Our task is to find the strain along [001] under uniaxial stress at which BaSrTi2O6 (P4/mmm) has a transverse strain of −0.12 %, within 0.02 %. We shall do this by running PBEsol calculations in Quantum ESPRESSO. Runs are possible at -1, -0.5, +0.5 and +1 %, and at no other settings in between or beyond these.

Starting at −1 %, we obtain 0.25 %. So far the value is too high. Since a crystal that is stretched in one direction usually shrinks across it, the next setting to try is +0.5 %, which gives −0.12 %. That falls within the tolerance, and the search is complete.